Pressure needed to reach a target lattice parameter a in WPCl (P-6m2)

The task is to find the pressure at which WPCl (P-6m2) has a lattice parameter a of 2.992 Å, to within 0.001 Å. The calculations use PBE+D3(BJ) in GPAW. Keep in mind that runs exist only for 0, 0.5, 1 and 2 GPa, so the answer must be one of these settings.

Run one is made at 0 GPa. It gives 3.009 Å. The value so far is too high. Since pressure usually shortens the lattice parameters, the next setting to try is 0.5 GPa, which gives 3.005 Å. The last two results, joined by a straight line, reach the target at about 2.12 GPa. Taking the nearest available setting, 2 GPa, gives 2.992 Å. This is close enough to 2.992 Å to stop, after three runs in total.